This section describes a search among 9 crystals of three elements for one whose volume per atom equals 29.6 Å³, within 0.8 Å³. Each candidate is calculated individually with PBE+D3 in SIESTA. The known values of mean atomic mass for the candidates are given below.

```
candidate         mean atomic mass (u)
GaInN2 (P-4m2)                      53
MgSiN2 (R3m)                        20
MgGeN2 (R3m)                        31
BaMg2Sb2 (P-3m1)                    86
LiGaTe2 (I-42d)                     83
MgZn4Te5 (R3m)                      92
AlGaO3 (R3c)                        29
Na3PS4 (P-42_1c)                    29
MgSnN2 (R3m)                        43
```

Previous calculations on crystals of three elements show a tendency for the volume per atom to be larger when the mean atomic mass is higher. This tendency informs the choice of the next candidate.

The first candidate is GaInN2, whose volume per atom comes out as 13.8 Å³.

Being below the target, this result points to a crystal with a higher mean atomic mass. MgZn4Te5, whose mean atomic mass is 92 u, gives 30.1 Å³.

This is the crystal that was sought, and the search concludes here.